Runs with r2SCAN in the unnamed plane-wave code are used to find the pressure at which Ti4CN3 (Pmmm) reaches a lattice parameter c of 12.006 Å. A deviation of up to 0.008 Å is accepted. Calculations are available only at 0, 3, 6, 9 and 12 GPa.

A first calculation at 0 GPa yields 12.043 Å. A result that is too high calls for a change of setting. The change is chosen because pressure usually shortens the lattice parameters. 3 GPa is taken next. It yields 12.002 Å. This value is close enough to the target. The search is complete. The runs interpolate to about 2.71 GPa for a value of exactly 12.006 Å.